Among 12 crystals of the Cu3Au type, we look for one whose maximum zone-centre phonon frequency without LO shift equals 209.78 cm⁻¹ within 5.00 cm⁻¹. GPAW calculates the maximum zone-centre phonon frequency without LO shift at the PBEsol level for one candidate at a time.

We have the mean atomic mass for all candidates in advance, as listed here.

\begin{tabular}{lr}
\hline
candidate & mean atomic mass (u) \\
\hline
MnPt3 & 160 \\
MgPd3 & 86 \\
AlIr3 & 151 \\
InIr3 & 173 \\
YAu3 & 170 \\
ScPd3 & 91 \\
CaTl3 & 163 \\
TaCo3 & 89 \\
NiAu3 & 162 \\
TiCo3 & 56 \\
GaIr3 & 162 \\
AuPt3 & 196 \\
\hline
\end{tabular}

For crystals of the Cu3Au type, earlier results link a higher mean atomic mass to a lower maximum zone-centre phonon frequency without LO shift in most cases, and the search follows this trend. Starting with MgPd3, we obtain 267.56 cm⁻¹. That is too high, so the next candidate has a higher mean atomic mass: AlIr3, at 151 u. It gives 271.60 cm⁻¹. Against expectation, AlIr3 shifts the result away from the target. We conclude that mean atomic mass alone does not control it and continue. To bring the value down, we pick a crystal with a higher mean atomic mass, AuPt3 at 196 u. It gives 186.20 cm⁻¹. The linear estimate from the last two results points to a mean atomic mass near 184 u. We take InIr3 (173 u), the nearest of those left, and get 206.26 cm⁻¹. The result lies within the tolerance, so this is the crystal we look for, found after four runs.